We search 12 crystals that contain tantalum for a band gap of 1.535 eV within 0.200 eV, running PBE0 in VASP 6.6.1 for one candidate after another. Before these calculations, all structures had been relaxed with PBEsol.

The mean atomic mass is available for each candidate beforehand:

| candidate | mean atomic mass (u) |
|---|---|
| LuSc2TaO7 (C222_1) | 51 |
| TaNbSb2 (Imm2) | 129 |
| Sr2ScTaO6 (R-3) | 50 |
| LuTaO4 (I-4m2) | 70 |
| Ta2Te2Se9 (Fdd2) | 102 |
| Ta2NbSbO10 (Pm) | 53 |
| LaTaO4 (P-4m2) | 64 |
| TaSbO4 (Cmmm) | 61 |
| TaAlO4 (P-4m2) | 45 |
| Sr2TaAlO6 (R-3) | 48 |
| Cs2TaNbO6 (Fm-3m) | 64 |
| YTaO4 (P-4m2) | 56 |

Among crystals that contain tantalum, a higher mean atomic mass has mostly gone with a smaller band gap in earlier results. The search uses this to pick candidates.

The search begins with TaAlO4, whose band gap is 5.315 eV.

Since the value is too high, we choose Ta2Te2Se9, whose mean atomic mass is higher at 102 u. The result is 1.544 eV.

This crystal meets the target of 1.535 eV within tolerance, so the search stops.